Which of the crystals of space group R-3m that contain oxygen has the wanted volume per atom

Which of 14 crystals of space group R-3m that contain oxygen has a volume per atom of 11.4 Å³, within 0.7 Å³? The volume per atom is calculated with PBEsol in Quantum ESPRESSO, one candidate at a time. We already know the mean atomic mass of all candidates. Here it is:

| candidate | mean atomic mass (u) |
|---|---|
| Li4NiRu3O8 | 32.4 |
| InAg3O2 | 78.4 |
| Ba2AuClO2 | 89.8 |
| Al3NO3 | 20.4 |
| InAu3O2 | 123.0 |
| ScAl2CNO | 23.5 |
| InCu3O2 | 56.2 |
| Ba2TaSnO6 | 67.0 |
| RbKSn2O3 | 58.6 |
| LiHg3O2 | 106.8 |
| MgO | 20.2 |
| Sr3Mn2O8 | 38.5 |
| Ba2CuIO2 | 82.9 |
| K2Sn2O3 | 51.9 |

Earlier results for crystals of space group R-3m that contain oxygen show a pattern. Those with a higher mean atomic mass mostly have a larger volume per atom. That helps steer the search. First up is InCu3O2, with a result of 15.2 Å³. This is above the target. A candidate with a lower mean atomic mass should help, and Sr3Mn2O8 has one, at 38.5 u. Its result is 13.5 Å³. That is too high, so the next candidate should have a lower mean atomic mass. The choice is ScAl2CNO, whose mean atomic mass is 23.5 u. It gives 11.1 Å³. This crystal is the one the search was looking for.